## Finding the pressure that gives MoPbO3 (cubic perovskite) a target density

We look for the pressure at which MoPbO3 (cubic perovskite) has a density of 9.405 g/cm³, within 0.010 g/cm³, using PBEsol calculations in GPAW 26.7.0. Calculations are available only at the following settings: 0, 2, 4 and 6 GPa.

A first calculation at 0 GPa yields 9.318 g/cm³. So far the result is too low. It is known that pressure raises the density. The search therefore continues with 2 GPa and obtains 9.408 g/cm³. The result is close enough to the target of 9.405 g/cm³, and the search stops here.